The question addressed here is which biaxial strain in the (001) plane yields a strain normal to the plane of 0.52 % for IrGe (Pnma), within 0.10 %. It is answered by PET-OMat-S calculations in UPET 0.3.1. Runs are possible at -1, -0.5, +0.5 and +1 % only, and no other settings were considered.

At +1 %, a value of -1.06 % is obtained. Because a crystal that is stretched in a plane usually gets thinner across it, and the current value is too low, the search was moved to -0.5 %. There, 0.54 % was obtained. This is within the tolerance of the target, 0.52 %, and the search was ended after two runs.